The task is to find, among 9 crystals that contain sodium, one with a minimum direct gap within 0.100 eV of 4.949 eV. Each candidate requires a separate PBE0@PBE calculation in GPAW 26.7.0. Before the calculations reported here, each structure was relaxed using PBEsol. Known mean atomic mass of the candidates:

| candidate | structure | mean atomic mass (u) |
|---|---|---|
| NaPdPSe4 | I4/mcm | 68.04 |
| K3NaS2O8 | P-3m1 | 23.74 |
| NaIO3 | P2_13 | 39.58 |
| Na2BrCl | P4/mmm | 40.33 |
| BaNaZrBiO6 | F-43m | 55.65 |
| Ba2NaIO6 | Fm-3m | 52.05 |
| Na2Se | antifluorite | 41.65 |
| Na6WSnO8 | P2 | 35.53 |
| NaHS | Pbcm | 18.69 |

For crystals that contain sodium, earlier results indicate that the minimum direct gap is mostly smaller where the mean atomic mass is higher. The search uses this as a guide.

BaNaZrBiO6 is calculated first. Its minimum direct gap is 3.843 eV.

Since the value lies below the target, Na2BrCl is chosen for its lower mean atomic mass of 40.33 u. It yields 6.599 eV.

From a straight line through the two latest results, the mean atomic mass sought is about 49.50 u, so Ba2NaIO6, whose mean atomic mass of 52.05 u is nearest among those remaining, is calculated next. It gives 4.985 eV.

With this result the crystal matches the target of 4.949 eV within the tolerance, and the search stops.